Aim: find the biaxial strain in the (0001) plane at which Zn4CdS5 (P3m1) has a mean nearest-neighbour distance of 2.337 Å, within 0.001 Å, using r2SCAN in VASP. Calculations can be done at -2, -1, 0, +1 and +2 % and at no other settings.

Starting at 0 % gives 2.349 Å. The current result is too high. This points to -1 %, because stretching a crystal usually moves its atoms apart, and the run at -1 % gives 2.343 Å. A straight line through the last two runs reaches the target at about -2.0 %. The nearest available setting, -2 %, gives 2.337 Å. The target, 2.337 Å, is reached within tolerance, so the search ends here after three runs.

The table lists every run from this page in the order it was made.

```
strain (%),mean nearest-neighbour distance (Å)
0,2.349
-1,2.343
-2,2.337
```